What pressure brings the mean nearest-neighbour distance of InBN2 (R3m) to 1.693 Å, within 0.001 Å? This was settled by calculations with PBEsol, using VASP. The settings at which runs are possible are limited to 0, 2.5, 5 and 10 GPa.

First, a run at 0 GPa was made, giving 1.701 Å. It is known that pressure usually brings the atoms closer together. With the current value too high, the search was therefore moved to 5 GPa, where 1.690 Å was found.

A linear estimate from the last two runs puts the target at about 3.6 GPa, so the nearest setting available, 2.5 GPa, was used next. It gave 1.695 Å. Neither 2.5 GPa nor 5 GPa gives a result within the tolerance, although the target of 1.693 Å lies between their results and no available setting lies between them. The closest value, 1.695 Å, was obtained with 2.5 GPa. The target would be reached at about 3.5 GPa on a straight line between the two.

Below, each of the runs is listed in the order in which it was done.

\begin{tabular}{lr}
\hline
pressure (GPa) & mean nearest-neighbour distance (Å) \\
\hline
0 & 1.701 \\
5 & 1.690 \\
2.5 & 1.695 \\
\hline
\end{tabular}